The aim is to find the strain along [0001] under uniaxial stress at which ZrS2 (CdI2 type) attains a minimum direct gap of 1.89 eV (tolerance 0.01 eV). Calculations with r2SCAN in GPAW are used to answer this. The structures used here are those obtained from an earlier relaxation with HSE06+D3. The runs were restricted to -1.5, -1, -0.5 and 0 %, and no other settings can be evaluated.

The first run, at 0 %, gives 1.97 eV. An extreme setting was used for the first run, and the resulting value exceeded the target. The remaining settings all lie on one side of it. Of these, -0.5 % came next and gave 1.95 eV. The direction was correct, though the step was too small. At -1.5 %, further on, the value is 1.89 eV. This meets the target within the tolerance. The search concludes after three runs.